Which of these 11 crystals that contain calcium has a formation energy of -2.965 eV/atom, within 0.080 eV/atom? I calculate the formation energy one candidate at a time, with PBEsol in the unnamed plane-wave code. I start from the volumes per atom calculated earlier for each candidate.

| candidate | volume per atom (Å³) |
|---|---|
| Sr2CaV2O7 (Amm2) | 11.8 |
| Ca2V2S3O3 (Fmm2) | 14.8 |
| CaTiS3 (I4/mcm) | 19.4 |
| CaF2 (P6_3/mmc) | 12.0 |
| Ca2Zr2S3O3 (Fmm2) | 17.7 |
| Ca2Ti2SO5 (Fmm2) | 13.7 |
| Ca2Hf2S3O3 (Fmm2) | 17.4 |
| Ca2CuCl2O2 (I4/mmm) | 15.6 |
| Ca2Ti2S5O (Fmm2) | 18.0 |
| Ca2Ti2S3O3 (Fmm2) | 15.6 |
| CaF2 (Pnma) | 12.2 |

Previous results for crystals that contain calcium link volume per atom and formation energy. Those with a larger volume per atom mostly have a higher formation energy, and I choose on that basis.

First candidate: Ca2Zr2S3O3. Result: -2.536 eV/atom.

The result is above the target, so the next pick has a smaller volume per atom. That is Ca2CuCl2O2, with 15.6 Å³, and it gives -2.133 eV/atom.

Ca2CuCl2O2 went the wrong way, contrary to the rule of thumb. The volume per atom does not decide everything. The search goes on. To bring the value down, CaF2 (P6_3/mmc) is taken next, since its volume per atom is smaller (12.0 Å³). The result is -3.762 eV/atom.

A linear estimate gives a volume per atom of about 13.8 Å³. Among the remaining candidates, Ca2Ti2SO5 is closest with 13.7 Å³. It gives -2.947 eV/atom.

This is the crystal I was looking for.